We determine the strain along [111] under uniaxial stress at which the mean nearest-neighbour distance of Cs2NaCoF6 (Fm-3m) reaches 2.2082 Å within 0.0004 Å, using PBEsol calculations in GPAW. The accessible settings are limited to -1.5, -1, -0.5 and 0 %.

The first run, at 0 %, gives 2.2137 Å. Physical reasoning sets the next step: stretching a crystal usually moves its atoms apart. As the value is too high, the search continues at -1 % and obtains 2.2083 Å. Agreement with the target of 2.2082 Å is within the tolerance, which concludes the search after two runs.